The question is at which biaxial strain in the (001) plane the band gap of AlGaO3 (Cm) equals 3.020 eV, to within 0.010 eV. It is answered by PBEsol calculations carried out in ABINIT 10.8.3. Runs are available only at the following settings: 0, +0.75, +1.5 and +2.25 %.

First run: setting +0.75 %, result 3.095 eV. Result too high. To establish the direction, the next run is at +2.25 %: 2.927 eV. A straight line through the last two runs reaches the target at about +1.42 %. The nearest available setting is +1.5 %, which gives 3.014 eV. This value lies within the tolerance around the target of 3.020 eV, so the search stops here.

Each run described above appears below, ordered by time of execution.

```json
[
  {"strain (%)": 0.75, "band gap (eV)": 3.095},
  {"strain (%)": 2.25, "band gap (eV)": 2.927},
  {"strain (%)": 1.5, "band gap (eV)": 3.014}
]
```